At which biaxial strain in the (010) plane does the mean nearest-neighbour distance of TiTaCo2Ru2 (Imm2) reach 2.44 Å, within 0.01 Å? Calculations with r2SCAN in VASP 6.6.1 answer this. Runs are possible only at -4.5, -3, -1.5 and 0 %.

The first run, at 0 %, gives 2.54 Å. So far the value is too high. It is known that stretching a crystal usually moves its atoms apart. This points to -3 % as the next setting. The result is 2.47 Å.

Joined by a straight line, the last two runs reach the target at about -4.3 %. So the next run is at -4.5 %, the nearest setting available. It gives 2.44 Å. This is within the tolerance. The search ends.